Using VASP 6.6.1 with PBE, we search for the biaxial strain in the (001) plane that brings the c-axis Drude plasma energy of Ta (bcc) to 8.663 eV within 0.010 eV. The accessible settings are restricted to -1.5, -0.75, +0.75 and +1.5 %.

The search begins at +1.5 %, with a result of 8.845 eV. The opening run at the edge of the range produced a value that is too high. With one side excluded, the search continues at -0.75 %, which yields 8.656 eV. This lies within the tolerance, and the search ends after two runs.